Goal: among 10 crystals that contain magnesium, find one with a band gap of 1.381 eV (tolerance 0.100 eV). Each candidate is calculated separately in VASP 6.6.1 at the r2SCAN level.

Known formation energy values for the candidates, from earlier calculations:

| candidate | structure | formation energy (eV/atom) |
|---|---|---|
| CsMgCl3 | R-3m | -2.263 |
| CaMg2Pb | P4/mmm | -0.130 |
| Mg7Pd3 | Im-3m | -0.408 |
| Mg4Cd3O7 | Imm2 | -2.150 |
| Mg3AsP | Cmme | -0.622 |
| MgCd2C3N6 | C2/m | -0.314 |
| Mg2ZnCoF8 | P-1 | -3.155 |
| MgCu7Se2S6 | P3m1 | -0.400 |
| MgCu7O8 | Cm | -0.824 |
| MgCo2O4 | Pmmn | -1.803 |

Among crystals that contain magnesium, a higher formation energy mostly goes with a smaller band gap, according to earlier results. The choice follows this.

For MgCu7O8, taken first, the band gap is 0.000 eV. The result lies below the target. The next candidate therefore has a lower formation energy: Mg4Cd3O7, at -2.150 eV/atom, which gives 1.689 eV. Linear estimate: target at a formation energy near -1.908 eV/atom. Of the remaining candidates, MgCo2O4 at -1.803 eV/atom comes closest. Result: 1.397 eV. Close enough to 1.381 eV, so this crystal is the answer. Stopped after three runs.